Using the unnamed code with r2SCAN, the search determines the pressure at which the lattice parameter a of CaZrO3 (cubic perovskite) equals 4.087 Å, within a tolerance of 0.002 Å. Runs are possible only at the following settings: 0, 1.5, 3 and 6 GPa.

The search begins at 6 GPa, where the calculation gives 4.067 Å.

The value obtained so far is too low. Because pressure usually shortens the lattice parameters, the search moves to 1.5 GPa, which gives 4.100 Å.

Drawing a straight line through the two most recent results puts the target near 3.3 GPa, so the next run uses the closest available setting, 3 GPa, and obtains 4.088 Å.

Since the result falls inside the tolerance, the search is complete after three runs.